Screening crystals of space group R-3m by elastic constant C33

We search 8 crystals of space group R-3m for an elastic constant C33 of 410.37 GPa, within 10.00 GPa. Each candidate is calculated in turn with vdW-DF-C09 in SIESTA 5.4.2.

Earlier calculations give the volume per atom for each candidate. These values are listed below.

| candidate | volume per atom (Å³) |
|---|---|
| CdCl2 | 23.9 |
| NaN3 | 14.3 |
| MgGeN2 | 9.8 |
| ZnCl2 | 20.5 |
| MgHgO2 | 13.4 |
| CaCl2 | 26.2 |
| HgCl2 | 24.6 |
| MnCl2 | 21.6 |

Among crystals of space group R-3m, earlier results link a larger volume per atom to a lower elastic constant C33 in most cases. We use this to choose. A first calculation on MgHgO2 gives 395.73 GPa. The value is below the target, so we pick a smaller volume per atom. MgGeN2 has 9.8 Å³ and gives 411.30 GPa. That is within the tolerance, so this crystal is the one sought. The search took two runs.